**Finding the pressure that gives MgZn2SnO4 (P-42m) the mean nearest-neighbour distance we want**

For MgZn2SnO4 (P-42m), we look for the pressure that brings the mean nearest-neighbour distance to 2.0096 Å, within 0.0030 Å. Each run uses PBE in GPAW. The settings we can actually compute are 0, 4, 8 and 12 GPa, and that is the full list.

We begin with 12 GPa, which gives 1.9915 Å. Right now we are too low. Here the physics helps: pressure usually brings the atoms closer together. That points us to 8 GPa, which gives 2.0107 Å. We now hit 2.0096 Å within the tolerance, which finishes the search after two runs. Interpolating between our runs, exactly 2.0096 Å lies at about 8.23 GPa.